The question here is which of 11 crystals that contain potassium has a minimum direct gap of 4.7 eV, within 0.2 eV. The minimum direct gap is calculated for one candidate at a time with PBEsol in GPAW. The following table gives the mean nearest-neighbour distance of the candidates, taken from calculations made earlier.

| candidate | mean nearest-neighbour distance (Å) |
|---|---|
| K3NaSe2O6 (P-3) | 2.032 |
| K3P (Fm-3m) | 3.396 |
| KGaTe2 (I-42d) | 2.831 |
| K2AuP (Cmcm) | 2.838 |
| K3ZnH5 (I4/mcm) | 2.116 |
| KHClF (Ima2) | 1.659 |
| K3Br2Cl (P-6m2) | 3.210 |
| KAlF4 (I-4m2) | 1.883 |
| K2GeSnBr6 (Pm) | 2.759 |
| K2GeAs2 (Ibam) | 2.821 |
| K5AgTe3 (P-62m) | 3.111 |

Earlier results for crystals that contain potassium indicate that a larger mean nearest-neighbour distance mostly goes with a smaller minimum direct gap, and the workflow uses this to choose among the candidates.

The first calculation, for K5AgTe3, yields 1.2 eV. The result falls short of the target, so the search moves to K3ZnH5, whose mean nearest-neighbour distance of 2.116 Å is smaller. It gives 3.6 eV. From the last two points, a linear estimate suggests a mean nearest-neighbour distance of roughly 1.660 Å. The candidate nearest to this is KHClF, with 1.659 Å, and its result is 5.2 eV. The linear estimate from the last two results is a mean nearest-neighbour distance of about 1.802 Å. Among those left, KAlF4 lies closest (1.883 Å) and gives 6.4 eV. Contrary to the rule of thumb, KAlF4 lands further from the target, so the mean nearest-neighbour distance cannot be the only factor. The search goes on. With the last result too high, K3NaSe2O6 is chosen next for its larger mean nearest-neighbour distance of 2.032 Å. Its calculation gives 4.6 eV. This crystal satisfies the target within the tolerance, which ends the search after five runs.